# Finding the uniaxial strain along z at which Ag (fcc) reaches a target volume per atom

The question: at which uniaxial strain along z does the volume per atom of Ag (fcc) reach 15.70 Å³, within 0.03 Å³? We answer it with LDA calculations in the unnamed plane-wave code. Only -3, -2.5, -2, -1.5, -1, -0.5, 0, +1.5, +2, +2.5 and +3 % can be used as settings.

Starting at 0 % gives 16.01 Å³.

We try -2.5 % next, because the value is too high and stretching a crystal usually gives it more volume. The run gives 15.61 Å³.

A straight line through the last two runs reaches the target at about -1.94 %. The nearest available setting is -2 %. It gives 15.69 Å³.

The tolerance is met, and no further run is needed.

Below are all the runs from above. They appear in the order in which they were made.

```
strain (%)  volume per atom (Å³)
0                          16.01
-2.5                       15.61
-2                         15.69
```